### Mean nearest-neighbour distance of TiNiSi2 (P4/mmm) as a function of strain along [001] under uniaxial stress

Using GPAW 26.7.0 with PBEsol, runs for TiNiSi2 (P4/mmm) at different values of strain along [001] under uniaxial stress are made until the mean nearest-neighbour distance comes within 0.0010 Å of 2.5880 Å. Runs can be done at 0, +0.8, +1.6 and +2.4 % only.

First run at 0 %: 2.5747 Å.
Result too low at this point. It is known that stretching a crystal usually moves its atoms apart. Following that, +0.8 % was tried and gave 2.5809 Å.
From the last two runs, a linear estimate gives roughly +1.72 %. The closest setting that can be run is +1.6 %, and it yields 2.5873 Å.
Close enough to 2.5880 Å. Done after three runs.